The density of FeS2 (Pnnm) is to be brought to 4.75 g/cm³, within 0.01 g/cm³, by varying the biaxial strain in the (001) plane. Each run is a PBE calculation in VASP. Runs are possible only at the following settings: -2, -1, 0, +1 and +2 %.

First run: 0 %, giving 4.90 g/cm³. The result so far is too high. As stretching a crystal usually lowers its density, the search moves to +1 %, which yields 4.82 g/cm³. Drawing a straight line through the last two results puts the target near +1.9 %. The run at +2 %, the nearest setting, gives 4.75 g/cm³. The target 4.75 g/cm³ is met within the tolerance, and the search ends.